In this example, the question is at which biaxial strain in the (001) plane the mean nearest-neighbour distance of W2MoO9 (Cmmm) reaches 1.8597 Å, within 0.0020 Å. To answer it, we run calculations with PBEsol in VASP. For this question, the allowed settings are -4.5, -3, -1.5 and 0 %. A run at any other setting is not possible.

Starting at 0 %, the result is 1.9006 Å. So far the value is too high. Since stretching a crystal usually moves its atoms apart, the next setting should lie on the side this points to, so we try -3 %. It gives 1.8720 Å.

Using a straight line through the two latest results, the estimate is about -4.3 %. The closest setting we can use is -4.5 %, and it yields 1.8587 Å. This result is close enough to the target of 1.8597 Å, and the search stops here after three runs.